GeO2 (rutile): matching a target minimum direct gap by adjusting the thickness of a film with (100) faces

This search asks which thickness of a film with (100) faces gives GeO2 (rutile) a minimum direct gap of 2.83 eV, within 0.05 eV. The calculations are done with PBEsol in the unnamed plane-wave code. Runs can be done at 4.4, 8.9, 13.3 and 17.7 Å, but not at any setting in between or beyond.

At 13.3 Å, the first result is 1.97 eV. The value is below the target, but one run alone cannot tell us which way to move. A second run at 17.7 Å gives 1.85 eV.

That moved away from the target, so we turn around and try 8.9 Å, which gives 2.22 eV. The change helped, just not enough, so we push on to 4.4 Å. The result there is 2.80 eV. That falls close enough to 2.83 eV, and the search is done.